The question in this part is which of 15 crystals of three elements has an effective electron mass of 0.34 mₑ, within 0.03 mₑ, where the effective electron mass is calculated for one candidate at a time with PBEsol in VASP 6.6.1.

The table below gives the minimum direct gap for each candidate, taken from earlier calculations.

| candidate | structure | minimum direct gap (eV) |
|---|---|---|
| Pb3Te2S | P-3m1 | 0.521 |
| ZrHf3O8 | Amm2 | 4.446 |
| SrZrO3 | R3m | 3.803 |
| ScSbSe3 | Cc | 0.912 |
| RbKS3 | Cmc2_1 | 1.393 |
| KTaO3 | cubic perovskite | 2.705 |
| LiClO4 | Cmcm | 6.052 |
| Zn3SeS2 | P31m | 1.735 |
| CsBe4P3 | P4/mmm | 0.751 |
| K3SbO3 | I-43m | 3.067 |
| Si3SnO8 | Fmm2 | 3.495 |
| ScSb5O12 | R-3m | 3.070 |
| ZnHgS2 | Cm | 0.460 |
| ZnSnO3 | I4/mcm | 0.585 |
| Ag5BiS4 | Cmc2_1 | 0.489 |

Earlier results for crystals of three elements show that those with a larger minimum direct gap mostly also have a larger effective electron mass, and this trend was used to guide the choice of candidates.

I started with K3SbO3, and its effective electron mass comes out as 1.94 mₑ.

Since the result is too high, I chose a crystal with a smaller minimum direct gap next, namely ZnHgS2 (0.460 eV), and it gives 0.07 mₑ.

A linear estimate from the last two results places the target near a minimum direct gap of 0.836 eV. Among the candidates left, ScSbSe3 is closest at 0.912 eV, and its result is 0.36 mₑ.

That is within the tolerance, which identifies this crystal as the one being searched for.